**Tuning the mean nearest-neighbour distance of SiGe2Sn (R3m) through the biaxial strain in the (0001) plane**

Using MACE-MPA-0 in MACE 0.3.16, we search for the biaxial strain in the (0001) plane at which the mean nearest-neighbour distance of SiGe2Sn (R3m) equals 2.490 Å to within 0.001 Å. The calculations, however, can be carried out only at -0.8, 0, +0.8 and +1.6 %, so any answer has to come from among these settings.

At 0 %, the first calculation gives a value of 2.494 Å.

We know that stretching a crystal usually moves its atoms apart. With the current value too high, this points us toward -0.8 %, and the run there gives 2.491 Å.

This meets the target of 2.490 Å within the tolerance, which brings the search to an end.